In this exercise we look for the biaxial strain in the (10-10) plane at which ZnS (P6_3mc) has a mean nearest-neighbour distance of 2.3219 Å, within 0.0008 Å. The calculations are done with PBEsol in VASP. Only the settings -1, -0.5, 0, +0.5 and +1 % are open to calculation, so the search proceeds over this list alone.

The first run, at 0 %, gives 2.3198 Å.

So far the value is too low. Since stretching a crystal usually moves its atoms apart, the next setting should lie on the side that corrects this, and we therefore try +1 %, which gives 2.3243 Å.

From a linear estimate through the last two runs, the target should lie near +0.47 %. The closest setting on offer is +0.5 %, which gives 2.3223 Å.

This falls within the tolerance, and with it the search ends after three runs in all.